A formation energy of -0.4425 eV/atom, within 0.0070 eV/atom, was sought for Cr3Ag2TeS6 (P-62m) by varying the share of S replaced by Se. All runs were performed with MACE-MPA-0 in MACE. Only the values 0, 16.7, 66.7 and 83.3 % can be sampled in the calculations.

At 16.7 %, the first calculation yielded -0.4173 eV/atom. The result exceeds the target. Since one run cannot indicate the direction, a further run was made at 66.7 %, which yielded -0.3310 eV/atom. A straight line through the last two runs reaches the target at about 2 %. The nearest available setting, 0 %, gave -0.4441 eV/atom. The search was concluded at 0 %, where -0.4441 eV/atom meets the target, after three runs.

All runs are summarized below in chronological order.

| share replaced (%) | formation energy (eV/atom) |
|---|---|
| 16.7 | -0.4173 |
| 66.7 | -0.3310 |
| 0 | -0.4441 |